# Finding a target maximum zone-centre phonon frequency without LO shift among crystals that contain cadmium

Among 9 crystals that contain cadmium, we look for one that reaches a maximum zone-centre phonon frequency without LO shift of 203.8 cm⁻¹, within 6.0 cm⁻¹, calculating each candidate with PBE+D4 in CP2K.

For each candidate, the volume per atom is already known from earlier calculations:

```
candidate  structure  volume per atom (Å³)
Zn3CdS4         Amm2                  22.1
CdS         wurtzite                  25.2
CaCdBr4         P2/m                  30.5
ZnCdO2           R3m                  14.3
CaCdCl4         P2/m                  26.1
CaCdI4          P2/m                  37.5
CdHgTeS         Pmm2                  30.3
CdCl2           R-3m                  25.4
CdSe        wurtzite                  28.9
```

Earlier results for crystals that contain cadmium show that those with a larger volume per atom mostly have a lower maximum zone-centre phonon frequency without LO shift, and this guides the choice of the next candidate.

For CaCdBr4, the first candidate, the calculated maximum zone-centre phonon frequency without LO shift is 226.3 cm⁻¹. A larger volume per atom should bring the value down, so we try CaCdI4 (37.5 Å³) and find 204.9 cm⁻¹. With this result, the search has found the crystal it needs.